### Finding a crystal with a given mean nearest-neighbour distance among crystals of space group P-3m1

Take 9 crystals of space group P-3m1. We look for a mean nearest-neighbour distance of 2.2681 Å, with a tolerance of 0.0300 Å. We calculate one crystal after another with PET-MAD-S 1.6 in UPET.

Each candidate comes with a known mean atomic mass. The table shows these values.

| candidate | mean atomic mass (u) |
|---|---|
| Mg2ZnO3 | 27.0 |
| Nb2VN3 | 46.5 |
| Zr2HfCN2 | 66.8 |
| ScInN2 | 46.9 |
| ZrTi | 69.5 |
| CaAl2Si2 | 30.0 |
| Al2CuAg | 56.3 |
| SrAl2Ge2 | 57.4 |
| CsTlI2 | 147.8 |

Earlier results for crystals of space group P-3m1 show a trend. Those with a higher mean atomic mass mostly have a larger mean nearest-neighbour distance. We use this to guide the choice.

1. First up is CsTlI2, which gives 3.6357 Å.
2. Above target. We go to ScInN2, with its lower mean atomic mass of 46.9 u, and get 2.2708 Å.

That is close enough to the target. This crystal is the one, and it took two runs to find.